Calculations with PBE in CP2K 2026.2 were run for TiAl (WC type) to find the biaxial strain in the (0001) plane giving a Fermi velocity of 2.82 ×10⁵ m/s, within 0.01 ×10⁵ m/s. Runs were limited to 0, +1, +2 and +3 %, and the answer was sought among these settings only.

The first run, at 0 %, gave 2.96 ×10⁵ m/s. The first result, obtained at the end of the available range, was too high. Only one direction was left to search, and +2 % was tried next. It gave 2.86 ×10⁵ m/s.

The last two runs, joined by a straight line, pointed to about +2.8 %. The next run was therefore made at +3 %, the nearest available setting, and gave 2.82 ×10⁵ m/s. The value fell within the tolerance around the target of 2.82 ×10⁵ m/s, which ended the search.